## Which of the crystals of space group Cm meets the band gap requirement

This memo describes a search among 15 crystals of space group Cm for a crystal whose band gap is 3.547 eV, within 0.200 eV. Each candidate is calculated in turn with r2SCAN+D3(BJ) in the unnamed plane-wave code. Before these calculations, the structures were relaxed with r2SCAN. Below is a table of the candidates and their known mean atomic mass.

| candidate | mean atomic mass (u) |
|---|---|
| Ga2In4As3P3 | 76.4 |
| ScGaO3 | 32.5 |
| MgCdTeS | 74.1 |
| AlIn6As7 | 88.6 |
| Ga3In4AsP6 | 66.4 |
| AlGaIn2Sb4 | 101.7 |
| LuY2ScO6 | 49.4 |
| In5AsP2N2 | 73.9 |
| Ga6As3P2N | 59.9 |
| La3LuO6 | 68.8 |
| NbGa2SbO8 | 40.2 |
| Sc2NbSbO8 | 36.0 |
| Si3Ge11 | 63.1 |
| Al2GaInO6 | 33.5 |
| Mg3Al2SnO8 | 26.7 |

Among crystals of space group Cm, a higher mean atomic mass has mostly gone together with a smaller band gap in earlier results, and the search uses this to choose the next candidate.

A first calculation for Al2GaInO6 gives a band gap of 3.215 eV. The result is below the target. We therefore move to a crystal with a lower mean atomic mass, namely Mg3Al2SnO8 (26.7 u), which gives 3.665 eV. This crystal meets the requirement, and the search ends here.